### Finding the pressure that gives ScAl2GaN4 (Cm) a chosen volume per atom

Using SevenNet-l3i5 in SevenNet 0.13.0, we search for the pressure at which the volume per atom of ScAl2GaN4 (Cm) equals 11.561 Å³, give or take 0.030 Å³. Calculations are available only at 0, 2.5, 5, 7.5 and 10 GPa, so the answer has to be one of these settings.

The search opens with a run at 0 GPa, which gives 11.886 Å³. Because pressure lowers the volume per atom and the current value is too high, the search moves to 2.5 GPa. The result there is 11.717 Å³.

The linear estimate from the last two runs is about 4.8 GPa. The nearest setting we can use is 5 GPa, giving 11.561 Å³. The result is therefore acceptable and no further runs are needed.